Picking out one of the crystals of space group Fm-3m with a given maximum zone-centre phonon frequency without LO shift

We have 12 crystals of space group Fm-3m and want the one whose maximum zone-centre phonon frequency without LO shift is 240 cm⁻¹, within 30 cm⁻¹. Each candidate gets its own r2SCAN calculation in the unnamed code, one after another. Here is the mean atomic mass for each candidate, known before we start:

```
candidate	mean atomic mass (u)
Mg2TaAlO6	35.25
Cs2LiLaBr6	89.11
Sr2HfSnO6	56.84
Ba2MgTeO6	52.26
Ca2TaAlO6	38.41
Cs2AlCuBr6	83.58
Cs2LiLaCl6	62.44
Ti3Sn	65.58
PbF3	66.05
Cs2LiLaI6	117.31
Cs2LiLaF6	52.57
Ba2ZrPbO6	66.91
```

We lean on earlier results for crystals of space group Fm-3m here, which show that those with a higher mean atomic mass mostly have a lower maximum zone-centre phonon frequency without LO shift.

Our first pick is PbF3. It comes out at 506 cm⁻¹. The value lies above the target. A crystal with a higher mean atomic mass should help, so Cs2AlCuBr6 (83.58 u) is next, giving 244 cm⁻¹. With 244 cm⁻¹, Cs2AlCuBr6 meets the target of 240 cm⁻¹. The search took two runs.